Search for the share of Na replaced by Li at which NaCNO (R3m) reaches a given lattice parameter c

Goal: a lattice parameter c of 5.5857 Å for NaCNO (R3m), within 0.0200 Å, by varying the share of Na replaced by Li. All runs use MACE-MPA-0 in MACE 0.3.16. Only the settings 0, 33.3, 66.7 and 100 % are available for runs.

Starting at 33.3 %, the result is 5.5168 Å. The result lies below the target, and a single run gives no direction. The run at 0 % gives 5.5764 Å. This is within the tolerance, so the search ends.